# Locating the shear strain between [100] and [001] at which Ge2SeS (Pmn2_1) attains a given band gap

We seek the shear strain between [100] and [001] at which the band gap of Ge2SeS (Pmn2_1) equals 1.03 eV to within 0.01 eV. The calculations use PBE as implemented in VASP. The calculations start from structures that had been relaxed with rVV10. Runs are limited to 0, +1.2, +2.4 and +3.6 %, and no intermediate settings are available.

Starting at +3.6 %, we obtain 0.89 eV. At the extreme setting used first, the value was too low. Settings on one side are therefore the only ones left, and +2.4 % was tried next. It gave 0.94 eV. The last two results define a straight line that meets the target at about +0.2 %. At 0 %, the nearest setting available, the value is 1.02 eV. The result is within the tolerance of the target value, so no further runs are needed.